The question was what share of I replaced by Cl brings the band gap of Cs2TeI6 (Fm-3m) to 1.98 eV, give or take 0.05 eV. I searched for the answer with HSE06@PBE in GPAW 26.7.0. The crystal structures I started from were relaxed with r2SCAN. The settings available to me are 0, 33.3, 50, 83.3 and 100 %, and nothing in between.

At 33.3 %, the first result was 2.08 eV.

The value was above the target. Since a single run doesn't show the direction, I made a second one at 83.3 %, which gave 2.88 eV.

That moved away from the target. I switched to 0 %, on the other side, and got 1.95 eV.

This is close enough to 1.98 eV, and the search ended with that run.

From an interpolation between the runs, I'd put the point of exactly 1.98 eV at roughly 7.7 %.

The table below collects the runs described above, in the order in which I made them.

```
share replaced (%)  band gap (eV)
33.3                         2.08
83.3                         2.88
0                            1.95
```